Calculations with GFN1-xTB in tblite were made one candidate at a time to find which of 8 crystals of space group P3m1 had a transverse speed of sound of 2.93 km/s, with a tolerance of 0.10 km/s.

Previous calculations supplied the mean nearest-neighbour distance of all candidates, which are set out in the following table.

| candidate | mean nearest-neighbour distance (Å) |
|---|---|
| Ga3InAs4 | 2.49 |
| Ga3InAsP3 | 2.45 |
| Si9Ge2PbC12 | 1.95 |
| TaSi5C6 | 1.94 |
| AlGa2As3 | 2.46 |
| Si7Ge5 | 2.45 |
| In6AsP5 | 2.59 |
| Ga6As5N | 2.38 |

Previous results had indicated that, among crystals of space group P3m1, a larger mean nearest-neighbour distance usually meant a lower transverse speed of sound, and candidates were chosen with this in view.

Starting with Ga3InAs4, the calculation gave 2.18 km/s. This was too low, so a crystal with a smaller mean nearest-neighbour distance was taken next: Ga6As5N, whose mean nearest-neighbour distance was 2.38 Å. It gave 2.29 km/s. The value lay below the target. The next candidate therefore had a smaller mean nearest-neighbour distance: Si9Ge2PbC12, with 1.95 Å, which gave 5.30 km/s. At this stage the search was ended, having found no crystal that met the requirement. The guiding rule, applied to the results so far, called for a mean nearest-neighbour distance between 1.95 Å and 2.38 Å. The untried candidates were examined and none lay within those bounds. Ga6As5N had given the nearest result, with 2.29 km/s.